Among 13 crystals of four elements, I wanted one with a maximum zone-centre phonon frequency without LO shift of 444.34 cm⁻¹, to within 20.00 cm⁻¹. The maximum zone-centre phonon frequency without LO shift was calculated with PBEsol in VASP for one candidate at a time. I collected the mean nearest-neighbour distance of the candidates from earlier calculations in this table:

```
candidate	mean nearest-neighbour distance (Å)
RbTiCuN2 (P-4m2)	2.19
LiCdAuSn (F-43m)	2.90
Mg2ZnHgS4 (Cm)	2.40
Ga3AsPN (Imm2)	2.21
Al4GaAs3P2 (I-4m2)	2.41
BaSr2Ti3O9 (P-3m1)	2.12
LuYMgAl (F-43m)	3.12
ZnSnSeS (P3m1)	2.49
GaInBiP (Pmm2)	2.55
Al2GaInP4 (P-42m)	2.39
Cd2SnSe2S (I4mm)	2.72
CsPbIBr2 (P4/mmm)	3.22
KLaHf2O6 (Amm2)	2.18
```

Earlier results for crystals of four elements show that those with a larger mean nearest-neighbour distance mostly have a lower maximum zone-centre phonon frequency without LO shift. I used this to guide the choice. The search starts at Cd2SnSe2S, whose maximum zone-centre phonon frequency without LO shift is 216.15 cm⁻¹. Below the target, so I went to a smaller mean nearest-neighbour distance. Al2GaInP4 (2.39 Å) gives 422.72 cm⁻¹. To bring the value up I chose Ga3AsPN, with a smaller mean nearest-neighbour distance (2.21 Å). It gives 456.64 cm⁻¹. This is the crystal I was looking for, so the search ends here.